**Finding the pressure that gives TaAl2Ni (I4/mmm) a chosen density**

The density of TaAl2Ni (I4/mmm) is to be brought to 8.72 g/cm³, within 0.01 g/cm³, by a suitable choice of pressure. The calculations use PBEsol in VASP 6.6.1. The choice is limited to 0, 1.5, 3, 4.5 and 6 GPa, since these are the only settings at which runs can be made.

At 4.5 GPa, the first run yields 8.68 g/cm³.

Here the value is too low, and pressure raises the density. This points to 6 GPa as the next setting, which yields 8.75 g/cm³.

Since the results for 4.5 GPa and 6 GPa bracket 8.72 g/cm³ but neither is within the tolerance, no available setting meets the target. The closest result, 8.75 g/cm³, comes from 6 GPa. A linear estimate between the two puts the target at approximately 5.4 GPa.